For Li6In5Cd (P3m1), we search for the biaxial strain in the (0001) plane that gives a volume per atom of 18.48 Å³ within 0.04 Å³. The runs use PBEsol in VASP 6.6.1. Calculations are available only at -2.4, -1.6, -0.8 and 0 %.

Run one uses 0 % and gives 19.01 Å³. The value so far is too high. Since stretching a crystal usually gives it more volume, the next run uses -1.6 %. It gives 18.47 Å³. This value is close enough to 18.48 Å³. The search is complete after two runs.